**Which of the crystals that contain barium has the wanted shear modulus**

The task is to find, among 16 crystals that contain barium, one with a shear modulus of 27 GPa ± 3 GPa. Candidates are calculated one by one with MACE-MPA-0 in MACE. The formation energy of each candidate is known from earlier calculations. The table lists it.

\begin{tabular}{lr}
\hline
candidate & formation energy (eV/atom) \\
\hline
Ba2SrZr3O9 (P4/mmm) & -3.3711 \\
Ba3ZrSn2O9 (P4/mmm) & -2.6798 \\
Ba2NbSnO6 (I4/m) & -2.5984 \\
Ba3SrCu4O8 (Cm) & -1.7813 \\
Ba2NbRuO6 (Fm-3m) & -2.5049 \\
BaLiP (P-62m) & -0.8378 \\
Ba2SrHf2TiO9 (Cmmm) & -3.4257 \\
BaZrAl4Si4 (P2/m) & -0.2017 \\
Ba2MgTeO6 (Fm-3m) & -2.4233 \\
Ba10Al10InSn (Pmm2) & -0.3151 \\
Ba2Sn3PbO9 (P4/mmm) & -2.0544 \\
Ba2TaInO6 (P4/mmm) & -2.7613 \\
BaSrCd4As4 (P-3m1) & -0.6390 \\
Ba4SrO5 (I4/m) & -2.6321 \\
Ba4Zr2HfSnO12 (P4/mmm) & -3.1619 \\
Ba2ZrSnS6 (P4/mmm) & -1.3610 \\
\hline
\end{tabular}

In crystals that contain barium, formation energy and shear modulus mostly move in opposite directions, according to earlier results. So a higher formation energy points to a lower shear modulus. This guides the choice.

1. First comes Ba4SrO5, with a shear modulus of 37 GPa.
2. That is too high. The next candidate has a higher formation energy. It is Ba2MgTeO6, at −2.4233 eV/atom, and it gives 63 GPa.
3. The result for Ba2MgTeO6 moved away from the target, against the rule of thumb. So the formation energy is not all that counts. The search goes on. Since the value is too high, we try BaLiP. Its formation energy of −0.8378 eV/atom is higher. The result is 11 GPa.
4. The linear estimate from the last two results is a formation energy of about −1.3256 eV/atom. Among the remaining candidates, Ba2ZrSnS6 is nearest, with −1.3610 eV/atom. The result is 28 GPa.

This is the crystal that was sought. The search ends.